# Effect of biaxial strain in the (001) plane on the volume per atom of CdGeAs2 (I-42d)

The aim is to find the biaxial strain in the (001) plane at which the volume per atom of CdGeAs2 (I-42d) reaches 25.017 Å³, within 0.020 Å³. This is determined by calculations with SCAN in VASP 6.6.1. Calculations can be carried out only at the following settings: -0.75, 0, +0.75 and +1.5 %.

At 0 %, the first run yields 25.165 Å³.

At this stage the result was too high. It is known that stretching a crystal usually gives it more volume. Accordingly, the search moved to -0.75 %, where the calculated value was 25.006 Å³.

This result lies within the tolerance, and the search ended.

An interpolation between the runs gives about -0.698 % for exactly 25.017 Å³.